Calculations with PBEsol in GPAW 26.7.0 are made one candidate at a time to find which of 13 crystals that contain gallium has a density of 4.588 g/cm³, within 0.100 g/cm³. The candidates and their known mean atomic mass are as follows.

| candidate | structure | mean atomic mass (u) |
|---|---|---|
| GaInS3 | R32 | 56.14 |
| GaInSbAs | R3m | 95.31 |
| Ga6CoCu | P-6m2 | 67.60 |
| GaSnSbS4 | I-4m2 | 62.63 |
| LaGa2BiS6 | P4/mmm | 67.97 |
| Ga6CuIr | P-6m2 | 84.26 |
| AlGaSe3 | R-3c | 66.72 |
| YGaH2S2 | Pmm2 | 37.46 |
| Ga4In4SbAs7 | Amm2 | 86.52 |
| Ga3BSb4 | P3m1 | 88.38 |
| Ga2GeTe4 | I-4m2 | 103.21 |
| AlGa2Ag3S6 | P31c | 56.87 |
| Al3Ga2SbAs4 | R3m | 64.18 |

Earlier results for crystals that contain gallium show that a higher mean atomic mass mostly comes with a higher density. This trend guides the choice of candidates.

For Ga3BSb4, the first candidate, the density comes out as 5.710 g/cm³. The result is too high. The next candidate, LaGa2BiS6, has a lower mean atomic mass (67.97 u) and gives 5.479 g/cm³. With the result too high, the search turns to a lower mean atomic mass. GaInS3, with 56.14 u, gives 4.667 g/cm³. This matches the target within the tolerance, so this crystal is the one sought.